### Which of the crystals with the Heusler structure has the maximum zone-centre phonon frequency without LO shift I am after

I am searching 12 crystals with the Heusler structure for a maximum zone-centre phonon frequency without LO shift of 215 cm⁻¹, within 10 cm⁻¹, calculating one candidate at a time with PBEsol in GPAW.

Known beforehand for all candidates: the mean atomic mass, as follows.

```
candidate  mean atomic mass (u)
CsNa2As                      63
BeAgPt2                     127
ZnPd2Bi                     122
Li2CdPb                      83
CdAg2Au                     131
NbRuMo2                      96
Li2AlAg                      37
Ta2HgMo                     165
VAlFe2                       47
MnRu2Si                      71
Al2CoRh                      54
LiAlAg2                      62
```

Previous results for crystals with the Heusler structure link a higher mean atomic mass with a lower maximum zone-centre phonon frequency without LO shift in most cases, and I choose the next candidate with that in mind.

The first candidate is Al2CoRh, and its maximum zone-centre phonon frequency without LO shift comes out as 349 cm⁻¹. That is too high, so next is a crystal with a higher mean atomic mass: NbRuMo2, at 96 u. It gives 210 cm⁻¹. This is within tolerance, so the search ends here after two runs.